Calculations with PBEsol, performed in GPAW 26.7.0, were used to establish at which biaxial strain in the (001) plane the band gap of Sr2TiSnO6 (Fm-3m) came to 3.24 eV within a tolerance of 0.01 eV. Runs were possible only at the following settings: -2, -1, 0, +1 and +2 %.

The first run, at 0 %, gave 3.18 eV. The value was below the target. To establish the direction of change, a second run was made at −1 %, and it gave 3.21 eV. Drawing a straight line through the two most recent results gave an estimate of about −2.0 %. At −2 %, the nearest setting available, the value was 3.24 eV. As this was within the tolerance, the search stopped at that point.